# The shear modulus of crystals of three elements and the search for a wanted value

Which of 12 crystals of three elements has a shear modulus of 84 GPa, within 5 GPa? Calculations with PET-MAD-S 1.6 in UPET answer this, one candidate at a time. The table below gives the mean nearest-neighbour distance of every candidate, taken from earlier calculations.

| candidate | structure | mean nearest-neighbour distance (Å) |
|---|---|---|
| V3WC4 | P-3m1 | 2.1178 |
| Al3Ga3Ag2 | P-4m2 | 2.8375 |
| CsRbF2 | R-3m | 2.8777 |
| HfNb2C | P6_3/mmc | 2.4299 |
| Zr5SiN8 | R-3m | 2.0517 |
| Li4IN | R-3m | 2.1605 |
| Li2BrCl | P4/mmm | 2.6488 |
| YAlN2 | P4/mmm | 2.2883 |
| Al4BiSb3 | Pmm2 | 2.6880 |
| In8Sb3As5 | Pm | 2.6752 |
| RuWN2 | P6_3/mmc | 2.1433 |
| Pb5Te2S3 | R-3m | 3.0619 |

Earlier results for crystals of three elements show that those with a larger mean nearest-neighbour distance mostly have a lower shear modulus. This guides the choice among the candidates.

The search starts with Pb5Te2S3, and the result is 24 GPa. Since the result falls short of the target, we turn to a smaller mean nearest-neighbour distance and take Al4BiSb3, with 2.6880 Å, which gives 26 GPa. This is too low, so a crystal with a smaller mean nearest-neighbour distance comes next: HfNb2C, whose mean nearest-neighbour distance is 2.4299 Å. It gives 49 GPa. As the last result is too low, we move to Li4IN, whose mean nearest-neighbour distance is smaller at 2.1605 Å, and obtain 23 GPa. Contrary to the rule of thumb, Li4IN takes the result further from the target, which shows that the mean nearest-neighbour distance is not the only factor at work. We continue the search all the same. Being too low, this points towards a smaller mean nearest-neighbour distance. The candidate Zr5SiN8, with a mean nearest-neighbour distance of 2.0517 Å, gives 85 GPa. This is the crystal that was sought, and the search ends here.